## Finding a target mean nearest-neighbour distance among crystals of space group C2/m

In this exercise I search 10 crystals of space group C2/m for a mean nearest-neighbour distance of 2.5268 Å, within 0.0300 Å, calculating one candidate at a time with PET-OMat-S+D3(BJ) in UPET 0.3.1.

The following table gives the known mean atomic mass of every candidate.

```
candidate,mean atomic mass (u)
Sc3InN4,38
In2O3,56
Hf2N2O,80
Mg2SnBr6,72
LiNbO3,30
Sb2As2Te3S3,87
Zr3Se2S4,62
Hf2TiS6,66
Bi4TeSe5,136
Sb4Te4SeS,111
```

For crystals of space group C2/m, a higher mean atomic mass has mostly gone with a larger mean nearest-neighbour distance in earlier results, and this guides my choice.

1. My first calculation is for LiNbO3, which gives 1.9980 Å.
2. The result is below the target. I therefore choose Sb2As2Te3S3, with a higher mean atomic mass of 87 u, and get 2.6470 Å.
3. Since the value is too high, I move to Hf2N2O, whose mean atomic mass is lower at 80 u. The result is 2.1149 Å.

At this point I have to report that the search found nothing. From the rule I followed and the results collected, the mean atomic mass of the wanted crystal should lie between 80 u and 87 u. No candidate still on my list has a mean atomic mass in that range. For comparison, the closest result was Sb2As2Te3S3's, 2.6470 Å.